Which of these 11 crystals of space group R-3 has a minimum direct gap of 1.349 eV, give or take 0.200 eV? We work through them one by one with r2SCAN+rVV10 runs in the unnamed plane-wave code.

Earlier calculations give the volume per atom for all candidates, collected in this table.

| candidate | volume per atom (Å³) |
|---|---|
| TaNbAg2O6 | 12.00 |
| MgTiO3 | 10.16 |
| CdPbO3 | 13.83 |
| Li2NbBiO6 | 11.07 |
| CaTiO3 | 11.99 |
| LiNbO3 | 10.97 |
| La2TiPbO6 | 14.74 |
| ZrZnO3 | 11.55 |
| ZnPbO3 | 12.14 |
| ZnGeO3 | 9.78 |
| Ga2S3 | 18.48 |

The choice is guided by earlier results for crystals of space group R-3, where a larger volume per atom mostly came with a smaller minimum direct gap. Starting with MgTiO3: 4.080 eV. Too high, so we chose La2TiPbO6, with a larger volume per atom of 14.74 Å³. It gives 2.365 eV. From a straight line through the last two results, we'd want a volume per atom near 17.45 Å³. Ga2S3 comes nearest (18.48 Å³) and gives 1.253 eV. This is the crystal we were looking for, found after three runs.